At which strain along [0001] under uniaxial stress does the density of states near the Fermi level of Lu (hcp) come to 1.673 states/eV per atom, to within 0.005 states/eV per atom? Calculations with PBEsol in ABINIT 10.8.3 are used to find out. The calculations were performed on structures previously relaxed with PBE. Runs are limited to -2.25, -1.5, -0.75 and 0 %.

Run 1 at 0 % gives 1.735 states/eV per atom. Because the first run was made at an end setting and gave a value above the target, the search can continue on one side only. The next run uses -0.75 % and gives 1.702 states/eV per atom. A straight line through the last two runs reaches the target at about -1.41 %. The nearest available setting is -1.5 %, which gives 1.670 states/eV per atom. This meets the target of 1.673 states/eV per atom within the tolerance, and the search stops here.

All runs are summarised below in the order of execution.

| strain (%) | DOS within 0.2 eV of the Fermi level (states/eV per atom) |
|---|---|
| 0 | 1.735 |
| -0.75 | 1.702 |
| -1.5 | 1.670 |